## Matching a wanted band gap among crystals of three elements

The task is to find, among 11 crystals of three elements, a crystal whose band gap is 2.05 eV to within 0.20 eV. Each candidate is calculated in turn with WC, using GPAW. Before these calculations, all structures were relaxed with a different method, PBE. Below you find the mean atomic mass of each candidate, taken as known before the search starts.

```
candidate              mean atomic mass (u)
VWO4 (I-4m2)                          49.80
Zr2InNi2 (P4/mbm)                     82.93
Ca3GeS (Pm-3m)                        44.98
Si3SnO8 (C2/m)                        27.58
ZrWTe8 (P422)                        129.59
KLiBr2 (P4/mmm)                       51.46
SrIn2S4 (Cccm)                        63.64
NiPtSi (half-Heusler)                 93.95
LuGaO3 (C2/m)                         58.54
ZrHfO4 (I4_1/a)                       55.62
Si3GeO8 (C2)                          23.74
```

Among crystals of three elements, earlier results show that the band gap is mostly smaller when the mean atomic mass is higher, which gives us a sensible order in which to test the candidates.

1. As a first candidate we take NiPtSi, which gives 0.00 eV.
2. Too low. A crystal with a lower mean atomic mass should bring us closer, so we try SrIn2S4 with 63.64 u, which gives 2.04 eV.

The search among the crystals is complete, since this one meets the target of 2.05 eV.